### A crystal with the wanted mean nearest-neighbour distance among crystals of three elements

The question was which of these 13 crystals of three elements has a mean nearest-neighbour distance of 2.5315 Å, give or take 0.0300 Å. I ran the candidates one by one with PBEsol in the unnamed code.

The table lists the mean atomic mass of each candidate. These values were known beforehand.

```
candidate	structure	mean atomic mass (u)
CrAgS2	R3m	56.00
CoSnO3	R-3	45.13
Ag7AuSn	Imm2	118.97
Zr2AlN	R-3m	55.86
YSc4N5	I4/m	33.88
Cr2CdSe4	spinel	76.04
SrTiO3	Amm2	36.70
TaNbN2	P-3m1	75.47
ScAgSe2	I-42d	77.69
MgHgS2	P3m1	72.25
AlGa7Bi8	P-4m2	136.68
Mn2FeNi3	P4mm	56.97
TaWGe	I4mm	145.81
```

The choice follows a trend seen for crystals of three elements: where the mean atomic mass is higher, the mean nearest-neighbour distance is mostly larger too.

The first candidate was AlGa7Bi8. Its mean nearest-neighbour distance came out at 2.7428 Å. That is too high, so I picked a crystal with a lower mean atomic mass: Ag7AuSn, at 118.97 u. It gave 2.8670 Å. That didn't follow the rule. The result for Ag7AuSn moved away from the target, so more than mean atomic mass matters here. I kept going. Since the result is above the target, I picked TaNbN2, with a lower mean atomic mass of 75.47 u, and got 2.2123 Å. That is too low, so I picked a crystal with a higher mean atomic mass: ScAgSe2, at 77.69 u. It gave 2.5708 Å. The result was above the target. So I went to a lower mean atomic mass and chose Cr2CdSe4 (76.04 u). That gave 2.5269 Å. That matches 2.5315 Å within the tolerance. This is the one. It took five runs.